# Tuning the volume per atom of Bi2Te3 (R-3m) by strain along [11-20] under uniaxial stress

I want to know at what strain along [11-20] under uniaxial stress the volume per atom of Bi2Te3 (R-3m) comes to 35.27 Å³, within 0.03 Å³, and I determine this from r2SCAN+rVV10 calculations run in the unnamed code. I can run the calculation at -3, -1.5, 0, +1.5 and +3 % and at no other setting.

My first setting was -3 %, which gives 34.60 Å³. The value so far is too low. Since stretching a crystal usually gives it more volume, I moved to 0 %, which gave 34.96 Å³. A linear estimate from the last two points puts the target near +2.6 %. I ran the closest setting, +3 %, and got 35.26 Å³. This is close enough to the target of 35.27 Å³, and the search ends after three runs.